At which thickness of a film with (100) faces does the ionisation energy of SiO2 (P4_2/mnm) come to 9.07 eV, within 0.01 eV? I answered this with optB88-vdW calculations in SIESTA 5.4.2. The available settings are 4.2, 6.4, 8.5 and 10.6 Å. No runs are possible between or beyond these values.

I began with a run at 10.6 Å and got 8.79 eV. Starting from the extreme setting gave a result below the target, so there was only one direction left to go. I moved to 8.5 Å, and the result was 8.85 eV. Closer, but not yet there. Going further, to 6.4 Å, gave 8.92 eV. The direction was right, but the step was too short, so the next run was at 4.2 Å. It gave 9.07 eV. Since this lies within the tolerance, no further runs were needed. The search took four runs in total.